Target: a mean nearest-neighbour distance of 2.4495 Å, within 0.0300 Å, among 10 crystals that contain gallium. Each candidate is calculated separately with PBE in VASP. Known mean atomic mass of the candidates:

```
candidate     structure  mean atomic mass (u)
Al3GaIn4N8           Cm                 45.13
Ga3In2As2P3          Cm                 68.16
Ti2GaB         P6_3/mmc                 44.07
GaInN2           P4/mmm                 53.14
Ti2AlGa            Cmmm                 48.11
GaInN2             C2/m                 53.14
ScGaCu2O4         P-3m1                 38.22
Al2GaIn9As12         Cm                 85.67
Ga2Ge2Te5            Cm                102.52
Ga7AsN6             R3m                 46.22
```

In earlier results for crystals that contain gallium, mean atomic mass and mean nearest-neighbour distance mostly rise together, with a higher mean atomic mass corresponding to a larger mean nearest-neighbour distance. Candidates are chosen accordingly. Ga7AsN6 is taken first. Result: 2.0060 Å. Since the result falls short of the target, the search turns to Ga3In2As2P3, whose mean atomic mass is higher, at 68.16 u. Its result is 2.4425 Å. Ga3In2As2P3 meets the target with 2.4425 Å, after two runs.